Transverse strain of Na2Se (antifluorite) as a function of strain along [001] under uniaxial stress

At which strain along [001] under uniaxial stress does the transverse strain of Na2Se (antifluorite) reach −0.34 %, within 0.08 %? LDA calculations in SIESTA 5.4.2 answer this. Calculations are available only at -3, -1.5, +1.5 and +3 %.

Starting at −3 %, the run gives 0.78 %. The last result is too high. As a crystal that is stretched in one direction usually shrinks across it, the next candidate is +1.5 %, whose run gives −0.39 %. This value is close enough to −0.34 %, so no further runs are needed. Total: two runs.